Which of 12 crystals that contain tellurium has a density of 5.99 g/cm³, within 0.10 g/cm³? The density is calculated with vdW-DF-C09 in SIESTA, one candidate at a time.

For every candidate, the mean atomic mass is known in advance. The values are as follows.

<table>
<tr><th>candidate</th><th>structure</th><th>mean atomic mass (u)</th></tr>
<tr><td>WMoTe2S2</td><td>Cm</td><td>99.85</td></tr>
<tr><td>Hf2TeSe2S</td><td>Cm</td><td>112.43</td></tr>
<tr><td>Ga2Te5</td><td>I4/m</td><td>111.06</td></tr>
<tr><td>Mo2TeS3</td><td>P3m1</td><td>69.28</td></tr>
<tr><td>Sn2TeS3</td><td>P3m1</td><td>76.87</td></tr>
<tr><td>Re2TeS3</td><td>P3m1</td><td>99.37</td></tr>
<tr><td>Li2SnTe3</td><td>Imm2</td><td>85.90</td></tr>
<tr><td>Pt2TeSe3</td><td>P3m1</td><td>125.78</td></tr>
<tr><td>GeBiSbTe4</td><td>I-4m2</td><td>130.54</td></tr>
<tr><td>Pb3Te2Se</td><td>P-3m1</td><td>159.30</td></tr>
<tr><td>VWTe2Se2</td><td>P3m1</td><td>107.99</td></tr>
<tr><td>Ga2Te3</td><td>R-3m</td><td>104.45</td></tr>
</table>

Among crystals that contain tellurium, a higher mean atomic mass has mostly gone with a higher density in earlier results, and the search uses this as a guide. The first candidate is Re2TeS3, and its density comes out as 8.84 g/cm³. With the value too high, a candidate with a lower mean atomic mass follows. Mo2TeS3, whose mean atomic mass is 69.28 u, gives 6.05 g/cm³. This matches the target of 5.99 g/cm³, so the search stops with this crystal.